This search determined the pressure at which the mean nearest-neighbour distance of CaTe (rock salt) equalled 3.1064 Å within 0.0070 Å, using PBEsol in GPAW. The available settings were limited to 0, 2, 4, 6 and 8 GPa, and no runs were made at other values.

A first calculation at 0 GPa yielded 3.1487 Å. 4 GPa was tried next and gave 3.0628 Å. It had been chosen because the value was too high and because pressure usually brings the atoms closer together. The straight line through the two most recent results crossed the target near 2.0 GPa. At 2 GPa, the nearest available setting, the result was 3.1022 Å. The target of 3.1064 Å was thereby met within the tolerance, and the search ended after three runs.